Sought: a crystal, out of 12 crystals that contain silver, whose band gap is within 0.09 eV of 1.47 eV. Method: HSE06. Program: VASP. One candidate per run. The crystal structures were relaxed beforehand with PBE. The following table gives the mean atomic mass, known beforehand, for every candidate.

| candidate | mean atomic mass (u) |
|---|---|
| K2AgAs (Cmcm) | 65.25 |
| LiAgSe (half-Heusler) | 64.59 |
| CuAgCl2 (P3m1) | 60.58 |
| ZnAg2SiSe4 (P1) | 78.14 |
| AgSbO3 (Fd-3m) | 55.53 |
| SrZrAg2Te4 (Cmm2) | 113.12 |
| LaAgSO (P4/nmm) | 73.71 |
| Cs4Ag2BiSb (Amm2) | 134.76 |
| LiAg3Cl4 (P-43m) | 59.04 |
| TaNbAg2S6 (Pmc2_1) | 68.20 |
| NaTaAgSbO6 (R3) | 52.96 |
| NbAg3O4 (C2/c) | 60.06 |

Among crystals that contain silver, a higher mean atomic mass mostly goes with a smaller band gap, according to earlier results. The choice of the next candidate follows this trend. CuAgCl2 is taken first. Result: 2.05 eV. Since the result exceeds the target, the search turns to ZnAg2SiSe4, whose mean atomic mass is higher, at 78.14 u. Its result is 1.41 eV. With a deviation from 1.47 eV inside the tolerance, this crystal is the one sought.